The aim is to identify the biaxial strain in the (0001) plane for which the band gap of WMo3S8 (P-6m2) equals 0.859 eV to within 0.010 eV. This is addressed by calculations with VASP 6.6.1 at the r2SCAN+rVV10 level. Structural relaxation was carried out with PBE+D3(BJ) before the calculations reported here. The settings accessible to the calculations are restricted to -2, -1, 0, +1 and +2 %.

A first run at −1 % gives 0.889 eV. This value is too high. Since a single run does not show in which direction the setting must be changed, a second calculation is performed at −2 %, which gives 0.923 eV. The last two runs define a straight line that meets the target near −0.1 %. The closest setting that can be used is 0 %, which gives 0.863 eV. This is within the tolerance of the target, 0.859 eV, and the search was ended after three runs.